### Selecting a crystal from crystals of two elements by its maximum zone-centre phonon frequency without LO shift

Goal: one of 14 crystals of two elements with a maximum zone-centre phonon frequency without LO shift of 683.1 cm⁻¹, within 30.0 cm⁻¹. Candidates are calculated singly with MACE-MPA-0 in MACE. The candidates and their known mean atomic mass are as follows.

| candidate | mean atomic mass (u) |
|---|---|
| ZrO2 (P2_1/c) | 41.1 |
| ZrV2 (cubic Laves) | 64.4 |
| Ni5Pd (C2/m) | 66.6 |
| Nb3C2 (Pnma) | 60.5 |
| Si3N4 (I-43d) | 20.0 |
| WO3 (P-42_1m) | 58.0 |
| Al3Rh2 (P-3m1) | 57.4 |
| Ag3Ru (Cu3Au type) | 106.2 |
| Ni7Pd (Fm-3m) | 64.7 |
| ZnTe (P6_422) | 96.5 |
| CuPd3 (I4/mmm) | 95.7 |
| ZrW2 (cubic Laves) | 153.0 |
| VPt (Pmma) | 123.0 |
| Co4Rh (Immm) | 67.7 |

Earlier results for crystals of two elements show that those with a higher mean atomic mass mostly have a smaller value of maximum zone-centre phonon frequency without LO shift. I use this to choose the next candidate.

I start with Co4Rh, which gives 217.4 cm⁻¹.

Below the target. A crystal with a lower mean atomic mass comes next, Si3N4 with 20.0 u, giving 918.6 cm⁻¹.

A straight line through the last two results puts the target at a mean atomic mass of about 36.0 u. Of the candidates left, ZrO2 comes nearest, with 41.1 u, and it gives 683.4 cm⁻¹.

With this crystal the search is complete after three runs.